## Adjusting strain along [001] under uniaxial stress to reach a target uniaxial stress in BaTe (rock salt)

The aim is to find the strain along [001] under uniaxial stress that brings the uniaxial stress of BaTe (rock salt) to -2.0 GPa, within a tolerance of 0.2 GPa. The calculations are carried out with r2SCAN in VASP. No settings other than -2.4, -1.2, +1.2 and +2.4 % could be computed in this series.

A first calculation was made at +2.4 %. It gave 1.5 GPa.
Since the value so far is too high and more stretching needs more tensile stress, the search continued with +1.2 %. This run gave 0.8 GPa.
According to a linear estimate based on the last two runs, the target lies at about -3.6 %. The nearest possible setting is -2.4 %, and it gave -2.0 GPa.
The result agrees with the target of -2.0 GPa within the tolerance, so no further runs are needed. The search took three runs.